At which share of Sc replaced by La does the lattice parameter a of Sc (hcp) reach 3.32 Å, within 0.02 Å? Calculations with r2SCAN in the unnamed code should answer this. The available settings are 0, 12.5, 87.5 and 100 %, and no others.

The first run, at 12.5 %, gives 3.38 Å. That is too high. One run alone does not tell which way to go, so the next is at 87.5 %. It gives 3.74 Å. The result moved away from the target, so we go to the other side, at 0 %, and get 3.33 Å. Close enough to the target of 3.32 Å. The search ends after three runs.